# Candidates among crystals of space group R-3m for a wanted minimum direct gap

The target was a minimum direct gap of 4.544 eV, within 0.100 eV. The candidates were 12 crystals of space group R-3m. I calculated one at a time, with HSE06 in VASP 6.6.1. I didn't relax the structures with the method used here. They had been relaxed with r2SCAN beforehand.

These are the known mean atomic masses of the candidates:

```
candidate  mean atomic mass (u)
GaAgO2                    52.40
CsBiTe2                  149.27
NaCuBr2                   61.59
AgBiO2                    87.21
SrMgTe2                   91.78
LiInS2                    46.47
Sn2Se3S                   84.40
SnPb4Te5                 158.55
LiInO2                    38.44
LiInSe2                   69.93
ScTlSe2                  101.82
ScAgF4                    38.14
```

Earlier results for crystals of space group R-3m show that those with a higher mean atomic mass mostly have a smaller minimum direct gap. I used that to pick the next candidate. SnPb4Te5 came first, with a result of 0.984 eV. The result was below the target. So I went to a lower mean atomic mass and chose ScAgF4 (38.14 u). That gave 4.569 eV. This one fits, so I stopped here.